The question is at which biaxial strain in the (010) plane the volume per atom of TaNbAsP (Imm2) reaches 16.705 Å³, within 0.030 Å³, and SevenNet-0 calculations in SevenNet 0.13.0 are used to find it. We can run the calculation at -3.6, -2.4, -1.2 and 0 % and at no other setting.

Starting at -1.2 %, the calculation yields 16.884 Å³. At this point the result is too high. We know that stretching a crystal usually gives it more volume, so the search moves to -3.6 %, and that run gives 16.513 Å³. A linear estimate from the last two results points to roughly -2.4 %. Running at -2.4 %, the nearest setting to that, gives 16.699 Å³. The result is within the tolerance, which ends the search after three runs.